# Locating the biaxial strain in the (110) plane that yields a desired mean nearest-neighbour distance for CsCaCl3 (cubic perovskite)

For CsCaCl3 (cubic perovskite), we vary the biaxial strain in the (110) plane until the mean nearest-neighbour distance matches 2.898 Å to within 0.003 Å, calculated with PBE in VASP. No setting other than -3, -1.5, 0, +1.5 and +3 % can be sampled.

At 0 %, the initial calculation yields 2.959 Å. The value obtained so far is too high. It is known that stretching a crystal usually moves its atoms apart, so the search moves to -1.5 % and obtains 2.929 Å. From a straight line through the last two runs, the target lies near -3.0 %. Running at the nearest setting, -3 %, yields 2.900 Å. This lies within the tolerance, and the search ends after three runs.